At which biaxial strain in the (0001) plane does the density of In2TeC (R3m) reach 6.15 g/cm³, within 0.02 g/cm³? Calculations with PBEsol in GPAW are used to find it. No settings other than -2, -1, 0, +1 and +2 % can be run.

The search begins at 0 %, which gives 6.34 g/cm³.

The result so far is too high, and stretching a crystal usually lowers its density. This points to +2 %. Result: 6.15 g/cm³. That meets the target of 6.15 g/cm³. Search complete.